Selecting one of the crystals that contain tin by its band gap

The task is to find, among 13 crystals that contain tin, one with a band gap of 4.076 eV ± 0.200 eV. Candidates are calculated one by one with WC in FLEUR. All calculations start from structures relaxed with PBEsol. Known beforehand is the mean atomic mass of every candidate:

\begin{tabular}{lrr}
\hline
candidate & structure & mean atomic mass (u) \\
\hline
SnO2 & P4\_2/nmc & 50 \\
ZrSn3O8 & I-42m & 48 \\
SnPb6S7 & R-3 & 113 \\
GeSn & zinc blende & 96 \\
Mg2CuSn & F-43m & 58 \\
FeSn & P6/mmm & 87 \\
Sr2HfSnO6 & I4/m & 57 \\
Sn4TeSeS2 & Pm & 93 \\
IrSn2 & fluorite & 143 \\
Sn4TeSe3 & R-3m & 105 \\
SiGe2SnO8 & Cmmm & 35 \\
Mg2SnF6 & P-62m & 31 \\
NaLaSn2O6 & P4/mmm & 50 \\
\hline
\end{tabular}

Earlier results for crystals that contain tin show that a higher mean atomic mass mostly goes with a smaller band gap. This guides the choice among the candidates.

First comes NaLaSn2O6, with a band gap of 1.610 eV. This is below the target. A candidate with a lower mean atomic mass is needed, and Mg2SnF6 (31 u) is chosen. It gives 3.916 eV. This crystal is the one sought. No further candidates need checking.